Calculations with HSE12 in VASP were run to find the pressure that brought the lattice parameter a of AlAgS2 (I-42d) to 5.6867 Å within 0.0030 Å. The calculations could be set up at 0, 1, 2 and 3 GPa and at no other settings.

The starting point was 0 GPa. The result was 5.7364 Å. Because pressure usually shortens the lattice parameters, and because the value so far was too high, the search continued with 1 GPa. This run gave 5.7102 Å.

A straight-line estimate through the last two results gave roughly 1.9 GPa. Rounded to the nearest available setting, 2 GPa, this yielded 5.6882 Å. That value lay within the tolerance, and the search was closed.